Reaching a chosen volume per atom in ZnO (wurtzite) by adjusting strain along [1-100] under uniaxial stress

At which strain along [1-100] under uniaxial stress does the volume per atom of ZnO (wurtzite) reach 11.708 Å³, within 0.005 Å³? To answer this, calculations with r2SCAN+D3(BJ)-ATM in the unnamed plane-wave code are run at several settings. A run is possible at each of -1.6, -0.8, 0, +0.8 and +1.6 %, and these are the only settings we can use.

The search opens with a run at 0 %, and the result is 11.730 Å³. The result up to this point is too high. It is known that stretching a crystal usually gives it more volume, so the setting has to be shifted accordingly, and with −1.6 % the calculation gives 11.681 Å³.

If the last two results are joined by a straight line, the target falls at about −0.72 %. The closest setting on offer is −0.8 %, which gives 11.706 Å³. That is within the tolerance around the target of 11.708 Å³, which brings the search to an end.